Searching crystals that contain titanium for a target mean nearest-neighbour distance

Question: which of 15 crystals that contain titanium has a mean nearest-neighbour distance of 2.1243 Å, within 0.0300 Å? The mean nearest-neighbour distance is calculated one candidate at a time with SCAN+rVV10 in VASP 6.6.1. Each candidate's mean atomic mass is known in advance, as follows:

```
candidate     structure  mean atomic mass (u)
TiSnO4            I-4m2                    38
TiCoSi            P-62m                    45
TiAg3          P6_3/mmc                    93
ZrTiN2O            I4mm                    37
TiTa3Si8           C222                    68
Ti3SnO8            C222                    33
TiN             WC type                    31
TiTe2               R3m                   101
TiO2           I4_1/amd                    27
TiSe5              Cmcm                    74
TiPtGe     half-Heusler                   105
Ti2TaW5          I4/mmm                   149
TiSi2              Fddd                    35
Ti5NbC3            P31m                    41
TiIrSi            P-62m                    89
```

In earlier results for crystals that contain titanium, mean atomic mass and mean nearest-neighbour distance mostly rise together: a higher mean atomic mass goes with a larger mean nearest-neighbour distance. The next candidate is chosen on that basis.

The first candidate is TiSi2. Its mean nearest-neighbour distance comes out as 2.5247 Å. Too high, so a crystal with a lower mean atomic mass is next: TiO2 (mean atomic mass 27 u). It gives 1.9329 Å. Drawing a straight line through the last two results gives about 30 u for the mean atomic mass. Of those left, TiN (31 u) is nearest: 2.1465 Å. That is within the tolerance around the target of 2.1243 Å, so this crystal is the answer. The search took three runs.